### Finding the strain along [1-100] under uniaxial stress that gives ZnCuO2 (P3m1) the wanted transverse strain

The question here is what strain along [1-100] under uniaxial stress brings the transverse strain of ZnCuO2 (P3m1) to −0.8 %, to within 0.1 %. Calculations with vdW-DF-cx in SIESTA 5.4.2 answer it. For this check, the available settings are -2, -1, +1 and +2 %, so the answer has to come from one of those.

At +1 % the result is −0.4 %. The value so far is too high. Since a crystal that is stretched in one direction usually shrinks across it, the next run goes to +2 %, which gives −0.8 %. Good enough. The search ends here, after two runs in total.